# Search over biaxial strain in the (0001) plane for a chosen density of MgZnO2 (R-3m)

The density of MgZnO2 (R-3m) depends on the biaxial strain in the (0001) plane. The aim is a value of 4.85 g/cm³, within 0.01 g/cm³. The runs use RPBE in SIESTA. Calculations are available only at -2, -1, 0, +1 and +2 %.

The first run is at 0 %. It gives 4.93 g/cm³. A result that is too high calls for a change of setting. The change is chosen because stretching a crystal usually lowers its density. +2 % is taken next. It yields 4.78 g/cm³.

By a straight line through the last two results, the target lies at about +1.1 %. Of the available settings, +1 % is nearest. It yields 4.85 g/cm³. The tolerance is met. The search took three runs in total.